**Search over biaxial strain in the (010) plane for a target density of CsCdI2Cl (Pmmm)**

Target: a density of 4.51 g/cm³ for CsCdI2Cl (Pmmm), within 0.01 g/cm³. Parameter: biaxial strain in the (010) plane. Method: PBE in GPAW. Calculations are available only at the following settings: -1, -0.5, 0, +0.5 and +1 %.

The first run, at 0 %, gives 4.54 g/cm³. Given that the present value is too high and that stretching a crystal usually lowers its density, the appropriate next setting is +0.5 %. It gives 4.51 g/cm³. This meets the target of 4.51 g/cm³ within the tolerance, and the search stops here.